Target: a minimum direct gap of 0.973 eV, within 0.200 eV, among 11 crystals that contain silicon. Each candidate is calculated separately with PBE in FLEUR MaX-R8.1. Structures: relaxed earlier with PBEsol, then used as they were.

The candidates, with their mean atomic mass, which is known already:

| candidate | mean atomic mass (u) |
|---|---|
| SiSn (P6_3/mmc) | 73.4 |
| K2SiF6 (Fm-3m) | 24.5 |
| HfTi2SiO8 (Pmmm) | 35.9 |
| CdSiCS (P3m1) | 46.1 |
| Ca2Si (Pnma) | 36.1 |
| BaAlSiH (P3m1) | 48.4 |
| SiGe (Ama2) | 50.4 |
| Si3N4 (Fd-3m) | 20.0 |
| SiO2 (Pa-3) | 20.0 |
| Si2Ge3Sn (I-4m2) | 65.5 |
| HfSiGe2O8 (Cmmm) | 40.0 |

Guide for the choice: in earlier results for crystals that contain silicon, those with a higher mean atomic mass mostly have a smaller minimum direct gap. Candidate 1 is SiO2, with a minimum direct gap of 4.389 eV. That's too high, so next is a crystal with a higher mean atomic mass: CdSiCS, at 46.1 u. It gives 0.873 eV. That is the one. Finished after two runs.